Using biaxial strain in the (10-10) plane to adjust the density of CdZnS2 (P3m1)

Calculations with Stillinger-Weber in LAMMPS 22 Jul 2025 are used to answer one question: at which biaxial strain in the (10-10) plane does CdZnS2 (P3m1) reach a density of 4.670 g/cm³, within 0.010 g/cm³? The available settings are limited to -2.4, -1.2, 0, +1.2 and +2.4 %. Other settings cannot be computed.

The first run, at 0 %, gives 4.535 g/cm³. Here the result is too low. Since stretching a crystal usually lowers its density, we can tell where to look rather than guess. The next run uses −2.4 %, and it yields 4.673 g/cm³. We are now within the tolerance, and the search is complete.